# Finding the strain along [010] under uniaxial stress that gives Ni2Pt2Si3Ge (Pm) a wanted uniaxial stress

Question: at what strain along [010] under uniaxial stress is the uniaxial stress of Ni2Pt2Si3Ge (Pm) equal to 0.89 GPa, within 0.20 GPa? Method: RPBE calculations with the unnamed code. The choice is limited to -1.6, -0.8, +0.8 and +1.6 %, the only settings at which runs can be made.

We start at +1.6 % and get 1.65 GPa. Because more stretching needs more tensile stress, a value that is too high points to -0.8 %. That run gives -0.91 GPa. A straight line through the last two runs reaches the target at about +0.89 %. The nearest available setting is +0.8 %, which gives 0.84 GPa. The result is within the tolerance, so no more runs are needed. The search took three runs.